The search asks which of 10 tungsten vacancies has a defect formation energy of 6.0 eV, within 0.1 eV. The defect formation energy is calculated with PBE+D3(BJ) in VASP, one candidate at a time. Earlier calculations supply the outward shift of the neighbours of the candidates, and the table below gathers these values.

```
candidate  crystal structure                                              defect  mean outward shift of neighbours (Å)
WMoSe4                 P-6m2                         W vacancy, cell of 23 atoms                                -0.036
WMoTe2S2                P3m1                         W vacancy, cell of 23 atoms                                -0.029
W2SeS3                 P-6m2           W vacancy (site 3 of 3), cell of 35 atoms                                 0.037
TaW2MoSe8               Pmm2           W vacancy (site 2 of 2), cell of 23 atoms                                -0.039
NbW2MoS8               P-6m2                         W vacancy, cell of 35 atoms                                 0.001
TaWTeSe3                P3m1                         W vacancy, cell of 23 atoms                                 0.017
W2Se3S                  P3m1  W vacancy (next to 3 S and 3 Se), cell of 23 atoms                                -0.016
TaWS4                  P-3m1                         W vacancy, cell of 35 atoms                                 0.024
NbWS4                    R3m                         W vacancy, cell of 23 atoms                                 0.037
TaWSe2S2                P3m1                         W vacancy, cell of 23 atoms                                 0.014
```

Earlier results for tungsten vacancies show that those with a larger outward shift of the neighbours mostly have a higher defect formation energy, and this guided the choice of candidates.

1. A first calculation, for the W vacancy in W2Se3S, returns 5.3 eV.
2. The result is too low. A crystal with a larger outward shift of the neighbours is chosen next, namely the W vacancy in NbW2MoS8, with 0.001 Å, and the calculation gives 6.0 eV.

This crystal is therefore the one the search was looking for, found after two runs.